### Adjusting the biaxial strain in the (0001) plane to obtain a chosen volume per atom for ZrHfSe4 (P-3m1)

At which biaxial strain in the (0001) plane does the volume per atom of ZrHfSe4 (P-3m1) come to 24.989 Å³, within 0.060 Å³? This is determined here by calculations with PBE+D3(BJ), carried out in VASP. Only the settings 0, +0.75, +1.5 and +2.25 % were available for the runs.

A first calculation at 0 % returns 24.299 Å³. At this point the result is too low. It is known that stretching a crystal usually gives it more volume. This points the search toward +1.5 %, where the value is 24.881 Å³. The result moved toward the target without reaching it, and we continue to +2.25 %, which yields 25.169 Å³. Both neighbouring settings, +1.5 % and +2.25 %, miss the tolerance, although the target of 24.989 Å³ lies between their results. The search therefore reports +1.5 % as the closest, with 24.881 Å³. Interpolating linearly between the two results gives an estimate of about +1.78 %.